This section searches 12 crystals with the cubic Laves structure for a transverse speed of sound of 1.85 km/s ± 0.08 km/s. Calculations use PET-MAD-S 1.6 in UPET, one candidate at a time. Known values of mean atomic mass for all candidates:

| candidate | mean atomic mass (u) |
|---|---|
| Au2Pb | 200.38 |
| MgAg2 | 80.02 |
| NaAu2 | 138.98 |
| V2W | 95.24 |
| ZrAl2 | 48.40 |
| YPt2 | 159.69 |
| CdPd2 | 108.42 |
| BaPt2 | 175.83 |
| NbZn2 | 74.56 |
| SrPd2 | 100.15 |
| SrPt2 | 159.26 |
| Au2Bi | 200.97 |

Earlier results for crystals with the cubic Laves structure show that those with a higher mean atomic mass mostly have a lower transverse speed of sound. This guides the choice of candidates. The first candidate is NbZn2. Its transverse speed of sound is 2.97 km/s. The value is too high. NaAu2, whose mean atomic mass is higher at 138.98 u, is calculated next and gives 1.56 km/s. Linear estimate from the last two results: mean atomic mass ≈ 125.73 u. Nearest remaining candidate: CdPd2 (108.42 u), result 1.61 km/s. Since the value is below the target, V2W is chosen for its lower mean atomic mass (95.24 u). Result: 2.64 km/s. Fitting a straight line to the last two points gives a mean atomic mass of about 105.35 u. SrPd2, at 100.15 u, is the nearest match left. It yields 1.89 km/s. This crystal is the one that was looked for.